For Si7C5 (P3m1), which pressure brings the density to 3.086 g/cm³, give or take 0.006 g/cm³? We find out by running MEAM in LAMMPS 22 Jul 2025. Only the settings 0, 1.5, 3, 4.5 and 6 GPa can actually be computed here.

At 0 GPa, the first result is 3.025 g/cm³.

We are too low at the moment. Recall that pressure raises the density. Following that, we try 3 GPa next, which gives 3.085 g/cm³.

That meets the target, so we stop after two runs.